Density of LiMg6InO8 (P4/mmm) as a function of biaxial strain in the (110) plane

This section finds the biaxial strain in the (110) plane giving LiMg6InO8 (P4/mmm) a density of 4.058 g/cm³, within 0.007 g/cm³, using MACE-MPA-0 calculations in MACE. No runs are provided outside the set -0.75, 0, +0.75 and +1.5 %.

The search starts at +1.5 %, which gives 3.967 g/cm³.

Value so far: too low. Physically, stretching a crystal usually lowers its density. The search therefore moves to +0.75 %, with the result 4.013 g/cm³.

Fitting a straight line to the last two results puts the target near +0.02 %. The run at 0 %, the closest available setting, gives 4.058 g/cm³.

That lies within the tolerance, so no further runs are made.